Here the goal is a strain normal to the plane of -0.846 % for MnTe (NiAs type), within 0.200 %, and the setting to vary is biaxial strain in the (0001) plane. All runs use LDA in CP2K. The available runs are at -2, -1, +1 and +2 %, and computing at any other setting was not possible.

A first run at -2 % yields 1.825 %. Given that a crystal that is stretched in a plane usually gets thinner across it and that the result is too high, -1 % is next. That run returned 0.926 %. From a linear estimate through the last two runs, the target should be near +1.0 %. The closest available setting, +1 %, gives -0.947 %. Close enough: the result is within tolerance, and three runs were needed in total.